## Tuning the strain normal to the plane of PbTe (rock salt) by varying the biaxial strain in the (001) plane

Using UPET with PET-OMat-S, we search for the biaxial strain in the (001) plane at which the strain normal to the plane of PbTe (rock salt) equals -0.232 % within 0.020 %. The runs are restricted to -1, -0.5, +0.5 and +1 %, and no other settings can be used.

Starting at +0.5 %, we obtain -0.115 %.

Our value is too high. It is known that a crystal that is stretched in a plane usually gets thinner across it, so the search continues with +1 %. This gives -0.236 %.

That is within the tolerance, so the search finishes after two runs.

An interpolation between the runs suggests that the value would be exactly -0.232 % at roughly +0.983 %.